**Dependence of the volume per atom of Mg2Ge (antifluorite) on pressure**

The aim is to find the pressure at which the volume per atom of Mg2Ge (antifluorite) reaches 21.18 Å³, within 0.03 Å³. This is determined by calculations with r2SCAN+rVV10 in VASP. Runs can be carried out at 0, 0.5, 1 and 1.5 GPa and at no other settings.

An initial calculation at 1.5 GPa resulted in 20.74 Å³.

As the result is too low and pressure lowers the volume per atom, the search was moved accordingly. With 0.5 GPa, 21.08 Å³ was obtained.

From a straight line through the last two points, the target is expected at approximately 0.21 GPa, so the nearest available setting, 0 GPa, was used next, giving 21.25 Å³.

Neither 0 GPa nor 0.5 GPa gives a result within the tolerance of the target, although 21.18 Å³ lies between the two. No further settings are available between them. The best result is 21.25 Å³, obtained with 0 GPa, and the target corresponds to about 0.21 GPa on a straight line between the two results.